# Which biaxial strain in the (001) plane brings Ru2SiGe (P2_1) to the wanted volume per atom?

We calculate the volume per atom of Ru2SiGe (P2_1) with PET-OMat-S in UPET at several values of the biaxial strain in the (001) plane, and stop when it reaches 14.013 Å³ within 0.009 Å³. At present the workflow accepts just the settings 0, +0.5, +1 and +1.5 %.

The first result is 13.954 Å³, at 0 %.

The current value is too low, and stretching a crystal usually gives it more volume. The next run therefore uses +0.5 % and returns 14.009 Å³.

This is within the tolerance, so the search ends.